Using r2SCAN in VASP, I calculate the density of states near the Fermi level of 11 sheets that contain tin one by one until one comes to 0.329 states/eV per atom, within 0.008 states/eV per atom.

For each candidate, the mean nearest-neighbour distance is known from earlier work, and I collect the values in the following table.

```
candidate     mean nearest-neighbour distance (Å)
ZrSnTe4                                    2.9235
WSnSe4                                     2.5785
TiTaSnS6                                   2.4256
ZrSn2Te4Se2                                2.8155
Ge2SnTeSe3S2                               2.5387
SiSnTe                                     2.8951
MoSnTe4                                    2.8300
TiTaSnSe6                                  2.5525
HfSn2Te4Se2                                2.7983
GeSn2Te4Se2                                2.7664
TiTaSnTe6                                  2.7983
```

Among sheets that contain tin, earlier results show that a larger mean nearest-neighbour distance mostly comes with a higher density of states near the Fermi level. So I use the mean nearest-neighbour distance to decide which candidate to try.

My first calculation is for MoSnTe4, which gives 0.634 states/eV per atom. This is too high, so I take a crystal with a smaller mean nearest-neighbour distance next: TiTaSnS6, whose mean nearest-neighbour distance is 2.4256 Å. It gives 0.196 states/eV per atom. The last two results, joined by a straight line, point to a mean nearest-neighbour distance of about 2.5484 Å. I pick TiTaSnSe6, the nearest remaining candidate with 2.5525 Å, which gives 0.203 states/eV per atom. This is too low, so I take a crystal with a larger mean nearest-neighbour distance next: GeSn2Te4Se2, whose mean nearest-neighbour distance is 2.7664 Å. It gives 0.331 states/eV per atom. That fits 0.329 states/eV per atom within the tolerance, and the search ends after four runs.